This search asks which biaxial strain in the (0001) plane gives YAlN2 (P3m1) an elastic constant C13 of 116.60 GPa, to within 0.40 GPa. Each step is a PBEsol calculation in Quantum ESPRESSO. We can compute the crystal only at -3, -1.5, 0, +1.5 and +3 %.

The search opens at +1.5 % with a result of 110.82 GPa. That is too low, and one run does not show which way to go, so we try 0 %. It gives 113.75 GPa. Drawing a straight line through the two latest points puts the target near -1.5 %. At -1.5 %, the nearest setting we can use, the value is 115.49 GPa. A straight line through the last two runs reaches the target at about -2.5 %. The nearest available setting is -3 %, and it gives 116.54 GPa. The value falls inside the tolerance around the target, which ends the search after four runs.